We want the strain along [11-20] under uniaxial stress that brings the minimum direct gap of Ga4TeSe2S (R3m) to 0.26 eV, to within 0.01 eV. Calculations with PBE+D3(BJ) in VASP 6.6.1 are used to find it. Only the settings -2.25, -1.5, -0.75 and 0 % can be used for runs.

The search begins with a run at 0 %, which gives 0.38 eV.

The first run used the setting at one end of the available range, and its result was too high. That leaves only the settings on one side, so the workflow moves on to −0.75 %, which gives 0.32 eV.

A linear estimate based on the last two runs points to about −1.50 %. At −1.5 %, the closest setting available, we obtain 0.26 eV.

The result is within the tolerance, which ends the search.